We want the band gap of AlH3 (R-3c) to come to 4.334 eV, give or take 0.020 eV, by changing the strain along [0001] under uniaxial stress. Each run is a calculation with G0W0@PBE in VASP. These calculations start from structures that had already been relaxed with PBE. Only the following settings are available for runs: -2, -1, 0, +1 and +2 %.

We begin at 0 % and obtain 4.258 eV.

This is too low, and one run cannot tell us which way to go. A second run at +1 % gives 4.167 eV.

The linear estimate from the last two runs is about -0.8 %. The nearest setting we can use is -1 %, and it yields 4.341 eV.

We have reached the target of 4.334 eV within the tolerance, which ends the search.